At which biaxial strain in the plane normal to [001] does CdF2 (fluorite) have a volume per atom of 13.50 Å³, within 0.02 Å³? This is determined with PBEsol calculations in the unnamed code. Calculations can be set up at 0, +0.5, +2 and +3 % and at no other settings.

Run 1 is at 0 %: 13.01 Å³.
The value is too low. Since stretching a crystal usually gives it more volume, the next run uses +0.5 %, which gives 13.09 Å³.
A linear estimate from the last two runs puts the target at about +3.06 %. The run at +3 %, the closest setting, gives 13.50 Å³.
The result lies within the tolerance, and no further runs are needed.